### The minimum direct gap of crystals of three elements and a search for a target value

We look for a minimum direct gap of 0.793 eV, within 0.100 eV, among 11 crystals of three elements. The minimum direct gap is calculated with HSE06@PBE in GPAW, one candidate at a time. Before these calculations, the structures had been relaxed with rev-vdW-DF2.

Each candidate comes with a known mean atomic mass, listed here:

| candidate | structure | mean atomic mass (u) |
|---|---|---|
| CdSnS2 | R3m | 73.8 |
| MoTeSe | C2/m | 100.8 |
| ZnPb2F6 | Immm | 66.0 |
| B6PN5 | R32 | 13.8 |
| Zn2GeS3 | P3m1 | 49.9 |
| CdBi4Te7 | P-3m1 | 153.5 |
| GeSnO2 | Pmm2 | 55.8 |
| B2SeC | R3m | 28.2 |
| SrSn3O4 | Cm | 63.5 |
| Bi2Te2Se | R3m | 150.4 |
| Ge2Sb2S5 | P-3m1 | 61.0 |

We can lean on earlier results for crystals of three elements. In those, crystals with a higher mean atomic mass mostly had a smaller minimum direct gap. The choice follows this trend. We start with B6PN5. The result is 2.800 eV. Too high. The next candidate should have a higher mean atomic mass. We choose CdSnS2, whose mean atomic mass is 73.8 u, and get 1.421 eV. Draw a straight line through the last two results. It reaches the target near a mean atomic mass of 101.1 u. The closest remaining candidate is MoTeSe (100.8 u), and it gives 1.369 eV. That is too high. So next we pick a crystal with a higher mean atomic mass: Bi2Te2Se, at 150.4 u. It gives 0.756 eV. The search is over after four runs: this crystal is the one we were looking for.